### Data on crystals of space group P4/nmm that contain sulfur: selection by formation energy

A crystal with a formation energy of -1.38 eV/atom, to within 0.04 eV/atom, is to be found among 8 crystals of space group P4/nmm that contain sulfur. Each candidate is calculated in turn with r2SCAN in GPAW 26.7.0.

Known values of the mean atomic mass for the candidates are given in the following table.

| candidate | mean atomic mass (u) |
|---|---|
| ZrSO | 46.4 |
| NaCuS | 39.5 |
| RbLiS | 41.5 |
| Pb2SeS | 131.4 |
| Cd2SeS | 84.0 |
| Ge2SeS | 64.1 |
| ZrSiS | 50.5 |
| ZrS | 61.6 |

A trend known from earlier results for crystals of space group P4/nmm that contain sulfur was used: a higher mean atomic mass mostly goes with a higher formation energy.

1. The first candidate is ZrSO, and its formation energy comes out as -2.80 eV/atom.
2. With the result too low, Cd2SeS is taken next, as its mean atomic mass of 84.0 u is higher. It gives -0.69 eV/atom.
3. The straight line through the two latest results indicates a mean atomic mass of about 71.7 u. Among those left, Ge2SeS, at 64.1 u, is nearest. It yields -0.16 eV/atom.
4. For Ge2SeS, the value moves away from the target, which shows that the mean atomic mass is not the only factor. The search is continued nonetheless. With the result too high, ZrSiS is taken next, as its mean atomic mass of 50.5 u is lower. It gives -1.38 eV/atom.

The target of -1.38 eV/atom is matched within the tolerance by this crystal, and the search was closed after four runs.